A minimum direct gap of 2.96 eV is wanted, within 0.20 eV. The candidates are 8 crystals that contain lithium. Each is calculated in turn, with PBE0 in VASP. The crystal structures were relaxed beforehand with PBE+D3(BJ). This is a different method. The mean atomic mass is already known for each candidate. It is listed below.

| candidate | mean atomic mass (u) |
|---|---|
| LiScBr4 (Cmmm) | 61.92 |
| LiHO (Cmcm) | 7.98 |
| LiAlBr4 (Cmmm) | 58.92 |
| LiAuICl (Pmm2) | 91.56 |
| LiGaBr4 (Cmmm) | 66.05 |
| LiHO (R3m) | 7.98 |
| LiInBr4 (Cmmm) | 73.56 |
| LiHO (P4/nmm) | 7.98 |

Among crystals that contain lithium, a higher mean atomic mass has mostly been found together with a smaller minimum direct gap. The choice of candidates is guided by this.

The search begins with LiAlBr4. It gives 4.31 eV.

The result is too high. A higher mean atomic mass is therefore sought. LiInBr4 is chosen (73.56 u), and it gives 3.38 eV.

The value is too high. The next candidate, LiAuICl, has a higher mean atomic mass (91.56 u). For it, 3.04 eV is obtained.

This crystal meets the requirement. The search is finished after three runs.